## Crystals that contain indium and the search for a wanted band gap

The task is to find, among 14 crystals that contain indium, a crystal with a band gap of 1.22 eV within 0.05 eV. We use r2SCAN in VASP and treat the candidates one by one. Before these calculations, we relax the crystal structures with PBE.

The table below gives the known mean atomic mass of each candidate.

```
candidate,mean atomic mass (u)
InAgIr4O8 (F-43m),79.97
InS (I4/mcm),73.44
InCo2Sb (P-6m2),88.61
NaInSO (Pmm2),46.47
InTlSe2 (I4/mcm),119.29
AlInCu2O4 (P-31m),41.61
InAgO2 (P6_3/mmc),63.67
Cs2InAuI6 (P4/mmm),133.90
AlIn2AsP2 (Imm2),65.58
Al2InBN4 (Pm),29.45
GaInSbAs (Pmm2),95.31
Ga3In3Sb4AsP (Cm),95.55
Y2ScInN4 (R-3m),49.20
In3SbAsP (Cm),95.35
```

The choice of the next candidate follows a trend seen in earlier results for crystals that contain indium: a higher mean atomic mass mostly comes with a smaller band gap.

The first candidate is In3SbAsP, and its band gap comes out as 0.00 eV. The value lies below the target. We therefore choose Y2ScInN4, with a lower mean atomic mass of 49.20 u, and obtain 1.24 eV. Here the result agrees with the target of 1.22 eV, which identifies this crystal as the one sought.